Which of 11 crystals of three elements has a volume per atom of 20.94 Å³, within 0.80 Å³? The volume per atom is calculated for one candidate at a time with WC in SIESTA.

The candidates, with their known mean atomic mass:

```
candidate         structure  mean atomic mass (u)
Al3CoRu2              P-3m1                 57.00
ZrCrN2                P-3m1                 42.81
YIn2N3                P-3m1                 60.09
Ag3PO3                  R3c                 57.51
GaIn3Sb4               Pmm2                112.65
HfMoGe2                Immm                104.92
KNbO3      cubic perovskite                 36.00
TaNbCo6              P4/mmm                 78.43
InBP2                   R3m                 46.89
Ba3SnO                Pm-3m                109.34
BaPbCl6                R-3m                 69.65
```

The choice is guided by earlier results for crystals of three elements, in which the volume per atom is mostly larger where the mean atomic mass is higher.

1. GaIn3Sb4 is taken first and gives 33.64 Å³.
2. Too high, so the search turns to a lower mean atomic mass, choosing TaNbCo6 (78.43 u), which gives 11.63 Å³.
3. To raise the result, Ba3SnO, with a higher mean atomic mass of 109.34 u, is calculated next: 31.66 Å³.
4. To lower the result, HfMoGe2, with a lower mean atomic mass of 104.92 u, is calculated next: 16.94 Å³.

The results so far and the search rule place the sought crystal at a mean atomic mass between 104.92 u and 109.34 u, but none of the remaining candidates falls in this range. The closest result, 16.94 Å³, was obtained for HfMoGe2.